The task is to find the biaxial strain in the (001) plane that brings the density of TiGa3 (I4/mmm) to 6.63 g/cm³, within 0.01 g/cm³. Each run is a SevenNet-l3i5 calculation in SevenNet. Only the settings -0.5, 0, +0.5 and +1 % are open to us.

The first run, at 0 %, gives 6.69 g/cm³. At this point the value is too high. A known fact helps here: stretching a crystal usually lowers its density. It points the search toward +1 %. The value for +1 % is 6.63 g/cm³. The target was 6.63 g/cm³. This result lies within the tolerance, so we stop after two runs.